In this example we ask at which share of Mo replaced by W the density of AlMo3 (Immm) reaches 15.152 g/cm³, within 0.300 g/cm³. We answer the question with calculations using PBE in VASP. It should be kept in mind that runs are possible at 0, 33.3, 66.7 and 100 % and at no other settings.

The first run, at 0 %, gives 8.403 g/cm³. With the first run at an end of the range and its result too low, the remaining candidates lie on one side. 66.7 % is run next and gives 12.956 g/cm³. Assuming a straight line through the two most recent points, we expect the target at about 99 %. The run at 100 %, the nearest available setting, gives 15.193 g/cm³. This lies within the tolerance, and we stop the search at this point.